The band gap of LiCl (wurtzite) was to be brought to 5.51 eV, within 0.02 eV, by choice of the thickness of a film with (10-10) faces. The runs used LDA in Quantum ESPRESSO 7.5. Before these calculations, the structures had been relaxed with PBE. No runs were possible between or beyond the listed settings, which were 3.4, 6.8, 10.2 and 13.6 Å.

At 3.4 Å, the first run gave 5.89 eV.

After the first run at an extreme setting gave a value that was too high, the search was limited to settings on one side. The result for 10.2 Å was 5.50 eV.

This was close enough to 5.51 eV, and the search was closed after two runs.